The task was to set the biaxial strain in the (100) plane so that CsKIBr (P4mm) had a strain normal to the plane of 0.9 %, within 0.2 %. Calculations with PBEsol in CP2K 2026.2 answered it. Runs were possible only at -2, -1, +1 and +2 %.

The first run was at +2 %. It gave -1.6 %. A crystal that is stretched in a plane usually gets thinner across it. The value so far was too low, so this fixed the side to search. We ran +1 % and obtained -0.8 %. The linear estimate from the last two runs was about -1.1 %. The nearest setting we could use was -1 %. There the value was 0.8 %. This was within the tolerance. The search stopped.